# Adjusting pressure to reach a target density for Sr2ZrO4 (I4/mmm)

At which pressure does the density of Sr2ZrO4 (I4/mmm) equal 5.42 g/cm³, within 0.02 g/cm³? PBEsol calculations in VASP are used to answer this. Runs are available at 0, 4, 8 and 12 GPa and at no intermediate or further settings.

Starting at 4 GPa, the calculated value is 5.28 g/cm³. The result so far is too low. Since pressure raises the density, the next run used 12 GPa, which gave 5.55 g/cm³.

A linear estimate from the last two results gives about 8.1 GPa. The closest setting that can be used is 8 GPa, and it gives 5.42 g/cm³. This is within the tolerance, so the search ends after three runs.